The search looked for an electron affinity of 1.5 eV, within 0.1 eV, among 14 films with (001) faces. Each candidate was calculated in turn in ABINIT 10.8.3 at the PBE level. The following table lists the band gap of every candidate, as obtained in earlier calculations.

```
candidate     crystal structure                     film  band gap (eV)
MgS(001)                      –  10 Å, Mg at the surface          2.909
HfSi2O6(001)                  –   8 Å, Hf at the surface          1.015
RbF(001)              rock salt                    8.6 Å          4.798
Si2SnO6(001)                  –   8 Å, Sn at the surface          0.230
Hg(001)                     bcc                    5.7 Å          1.586
MgCdS2(001)                   –  10 Å, Cd at the surface          0.354
GaN(001)              rock salt                    8.5 Å          0.239
AgBr(001)             rock salt                    8.8 Å          0.917
Cs2CdF4(001)             I4/mmm                    7.4 Å          4.039
Rb2KF3(001)                   –   8 Å, Rb at the surface          4.686
BaS(001)              rock salt                   19.3 Å          2.066
Sc2AlN3(001)             I4/mmm                    6.5 Å          0.787
KNa2F3(001)                   –   8 Å, Na at the surface          4.722
CaMgS2(001)                   –  10 Å, Ca at the surface          2.605
```

For films with (001) faces, earlier results indicated that the electron affinity was mostly smaller where the band gap was larger. This rule guided the search.

Hg(001) was calculated first. Its electron affinity was 3.9 eV. The result was too high, so a crystal with a larger band gap was taken next: Rb2KF3(001), whose band gap is 4.686 eV. It gave 0.7 eV. Drawing a straight line through the previous two results pointed to a band gap of about 3.911 eV. Among those left, Cs2CdF4(001) (4.039 eV) was closest. Its result was 1.4 eV. As this crystal met the target of 1.5 eV, it was taken as the result of the search.